The question is at which pressure the density of Al3CoNiCu (Cmcm) reaches 6.19 g/cm³, within 0.02 g/cm³. Calculations with PET-OMAD-S in UPET provide the answer. Calculations are available only at 0, 3, 6 and 9 GPa, so the search is confined to these settings.

The search begins at 0 GPa, where the value is 5.97 g/cm³. Because pressure raises the density, a result that is too low points to the side of the range where 3 GPa lies, and the run at that setting gave 6.09 g/cm³. The straight line connecting the two latest results crosses the target at about 5.5 GPa, and the nearest available choice, 6 GPa, gives 6.20 g/cm³. That result falls within the tolerance, which brought the search to an end.

The runs described above are listed in the following table in the order in which they were carried out.

```
pressure (GPa)  density (g/cm³)
0                          5.97
3                          6.09
6                          6.20
```